Biaxial strain in its plane needed for a given film height in NbWSe2S2 (single layer)

Runs with PBEsol in VASP 6.6.1 are used to find the biaxial strain in its plane at which NbWSe2S2 (single layer) reaches a film height of 3.200 Å. A deviation of up to 0.006 Å is accepted. Calculations can be done for 0, +1.5, +3 and +4.5 % and for no other setting.

The search begins with a run at +3 %, which gives 3.167 Å.

The value is too low. With one point the direction is unclear. At +1.5 %, the second run gives 3.203 Å. The result lies within the tolerance. No further runs are needed.